The biaxial strain in the (001) plane at which SrCaTi2O6 (Amm2) reaches a given density

At what biaxial strain in the (001) plane does the density of SrCaTi2O6 (Amm2) come to 4.74 g/cm³, within 0.01 g/cm³? This is answered by calculations with LDA, carried out in SIESTA 5.4.2. Calculations exist at -3, -2, -1 and 0 %. Settings in between were not run.

A first run is made at 0 %. It gives 4.68 g/cm³. So far the value is too low. It is known that stretching a crystal usually lowers its density. This points to -2 % as the next setting, and the run there gives 4.80 g/cm³. From a straight line through the last two points, the target lies at about -1.0 %. The run at -1 %, which is closest to that, gives 4.74 g/cm³. That lies close enough to the target of 4.74 g/cm³, so no further runs are needed.